We wish to determine the share of O replaced by S for which HfTi3O8 (Cmmm) has a lattice parameter c of 6.198 Å, allowing a tolerance of 0.030 Å. Each trial is a calculation with PBE, carried out in VASP. Only the settings 0, 25, 50, 87.5 and 100 % may be used for runs. Intermediate values are not accessible.

The calculation at 87.5 %, our starting point, gives 6.869 Å. Because the value is too high and its dependence on the setting is not yet known, a second run follows at 50 %. It gives 6.254 Å. Since the last step moved toward the target without reaching it, we continue to 0 %, where the result is 6.078 Å. A straight line through the last two runs reaches the target at about 34 %. The nearest available setting is 25 %, which gives 6.183 Å. This value is close enough to 6.198 Å, and the search is complete after four runs.

The runs described above are collected in the following table, in the order in which they were carried out.

| share replaced (%) | c (Å) |
|---|---|
| 87.5 | 6.869 |
| 50 | 6.254 |
| 0 | 6.078 |
| 25 | 6.183 |